The task: find the share of As replaced by P that gives AlGaIn2As4 (P-42m) a formation energy of −0.4659 eV/atom, within 0.0020 eV/atom. We calculate with r2SCAN in VASP. The runs exist for 0, 25, 50, 75 and 100 %, and for no other settings.

The search starts at 0 %, with a result of −0.4487 eV/atom. The first run used a setting at one end of the range and gave a value that is too high. Only settings on one side remain. The next run therefore uses 25 %, which gives −0.4518 eV/atom.

The last step goes the right way but not far enough. We move on to 75 %. It gives −0.4672 eV/atom. That is close enough to −0.4659 eV/atom, and we stop here after three runs. To hit −0.4659 eV/atom exactly, the setting would be about 70.8 %, by interpolation between the runs.